There are 10 crystals of space group R3 to choose from, and the one wanted has a band gap of 1.8 eV, to within 0.2 eV. Its band gap is found by calculations with LAK in VASP, done for one candidate after another. The crystal structures used here had been relaxed beforehand with a different method, PBEsol.

The mean atomic mass of each candidate is already known and is listed in the table below.

```
candidate,mean atomic mass (u)
Na2ZrMoO6,33
MnCr3Si4,40
ScGa2InO6,40
MnFeBi2O6,62
Al2GeSnO6,34
Na2HfMoO6,42
YAl3O6,27
Ru4Si3Ge,70
Na2TiMoO6,29
Mn3SO6,29
```

Earlier results for crystals of space group R3 show that those with a higher mean atomic mass mostly have a lower value of the band gap. This was used to guide the choice of candidates. Starting with MnCr3Si4, the band gap comes out as 0.0 eV. The value is too low. The next choice is therefore YAl3O6, which has a lower mean atomic mass of 27 u, and its result is 6.1 eV. A linear estimate points to a mean atomic mass of about 36 u. Among the remaining crystals, Al2GeSnO6 is closest (34 u). For it, 1.9 eV is found. Since this lies within the tolerance, this crystal is the one being searched for.